The target is a density of 3.054 g/cm³ for LiAlPI (P6_3mc), with a tolerance of 0.010 g/cm³. We vary the biaxial strain in the (0001) plane and calculate each setting with PET-MAD-S 1.6 in UPET. Only the settings -2, -1, 0, +1 and +2 % can be computed, and the search is restricted to these values.

Our starting point is 0 %, which gives 3.015 g/cm³. The result so far is too low, and stretching a crystal usually lowers its density. On that basis the search continues with −2 %, which returns 3.101 g/cm³. A straight line through the last two runs reaches the target at about −0.9 %. The nearest available setting is −1 %, which gives 3.053 g/cm³. That is close enough to the target of 3.054 g/cm³, and the search stops after three runs.